The question is which biaxial strain in the (001) plane brings the minimum direct gap of GaP (zinc blende) to 1.85 eV, within 0.02 eV. Calculations with PBEsol in Quantum ESPRESSO 7.5 answer it. Runs are possible only at -2.4, -1.2, 0, +1.2 and +2.4 %.

Starting at 0 % yields 1.79 eV. That is too low. The direction is not yet clear, so a second run follows at -1.2 %. It gives 1.85 eV. This matches the target within the tolerance. The search ends here.